Target: a surface energy of 0.502 J/m² for GePb (zinc blende), within 0.004 J/m², to be reached by adjusting the thickness of a film with (110) faces. Runs use PBE in GPAW. We can run at 4.6, 9.1, 13.7 and 18.2 Å, nothing in between.

At 13.7 Å the result is 0.509 J/m². Too high, with no direction known from one run. Second run at 9.1 Å: 0.499 J/m². The search ends with this run, as the result lies within the tolerance.